Calculations with PBE, run in the unnamed code, are used to find the strain along [0001] under uniaxial stress that brings the density of Cs2O (R-3m) to 4.02 g/cm³, allowing 0.01 g/cm³ either way. Only certain settings are open to the calculations here, namely -2, -1, 0, +1 and +2 %.

At -1 %, the starting point, the result is 3.98 g/cm³.

So far the value is too low. Since stretching a crystal usually lowers its density, the next setting to try is -2 %, which gives 4.02 g/cm³.

That is within the tolerance, so the search stops here.